Finding the strain along [111] under uniaxial stress that gives FeCo (CsCl type) a chosen Fermi velocity

The question is at which strain along [111] under uniaxial stress the Fermi velocity of FeCo (CsCl type) reaches 6.219 ×10⁵ m/s, within 0.010 ×10⁵ m/s. We answer it with r2SCAN calculations in VASP 6.6.1. Structural relaxation was done beforehand, with PBEsol. In this protocol, the allowed settings are fixed to 0, +1, +2 and +3 %. Intermediate settings cannot be run.

Run 1 is made at 0 %. Result: 6.255 ×10⁵ m/s.

Because the opening run was made at an extreme setting and already gave a value that is too high, the search can only move in one direction. We continue with +2 %, which yields 6.136 ×10⁵ m/s.

A straight line through the last two runs reaches the target at about +0.6 %. The nearest available setting is +1 %, which gives 6.192 ×10⁵ m/s.

Result of the search: no setting found. Neighbouring settings 0 % and +1 % give values on either side of the target of 6.219 ×10⁵ m/s, and both are outside the tolerance. Closest setting: +1 %, at 6.192 ×10⁵ m/s. Linear estimate for the target: about +0.6 %.